Calculations with MACE-MPA-0 in MACE, one candidate at a time, look for a Debye temperature of 226 K within 9 K among 8 crystals of space group R3m that contain phosphorus. Earlier calculations give the mean nearest-neighbour distance of each candidate:

```
candidate,mean nearest-neighbour distance (Å)
Al5As2P2N,2.26
In5As2P2N,2.48
Al4SbAs2P,2.46
LuYBiP,2.88
CsScPBr,2.95
Al5P4N,2.24
Ga5As2P2N,2.28
Al7As3P4,2.41
```

The search is guided by earlier results for crystals of space group R3m that contain phosphorus: where the mean nearest-neighbour distance is larger, the Debye temperature is mostly lower.

For Al5As2P2N, the first candidate, Debye temperature is 334 K.

The value is above the target, so the next candidate has a larger mean nearest-neighbour distance. This is In5As2P2N (2.48 Å), which gives 244 K.

Above the target, so a larger mean nearest-neighbour distance is tried next. LuYBiP, at 2.88 Å, gives 225 K.

Close enough to 226 K, so this is the crystal sought.